This memo describes a search among 13 crystals of space group R-3m that contain copper for one with a density of 6.37 g/cm³, within 0.10 g/cm³. Candidates are calculated one by one with PBE in Quantum ESPRESSO 7.5. Each candidate is listed below together with its known mean atomic mass.

```
candidate    mean atomic mass (u)
AlCu                           45
InCu3O2                        56
MnCuSe2                        69
CuBiF4                         58
CuAsF4                         36
CuSbF4                         44
NbCu                           78
Ni4CuAgSn2                     80
CuAg3Br2Cl2                    77
Al2Cu3Rh3                      69
TiCu                           56
CuCrO2                         37
CuScO2                         35
```

Among crystals of space group R-3m that contain copper, a higher mean atomic mass has in earlier results mostly gone with a higher density. The choice of candidates is guided accordingly. For AlCu, the first candidate, the calculated density is 5.48 g/cm³. With the result too low, a candidate with a higher mean atomic mass is selected, namely InCu3O2 at 56 u. It yields 5.69 g/cm³. Since the result falls short of the target, the next candidate should have a higher mean atomic mass. This is MnCuSe2 (69 u), which gives 6.36 g/cm³. This crystal matches the target of 6.37 g/cm³ within the tolerance. The search ends after three runs.